Task: find the biaxial strain in the (11-20) plane that gave WO3 (P6/mmm) a volume per atom of 15.6 Å³, to within 0.1 Å³. The calculations were done with PBEsol in the unnamed code. Only -2.4, -1.2, 0, +1.2 and +2.4 % were open to calculation, so the answer had to be chosen from among these values.

The first run, at +1.2 %, gave 15.3 Å³.

At this stage the value was too low. It is known that stretching a crystal usually gives it more volume. The search therefore continued with +2.4 %, and the result was 15.6 Å³. This was within the tolerance of the target, and the search ended after two runs.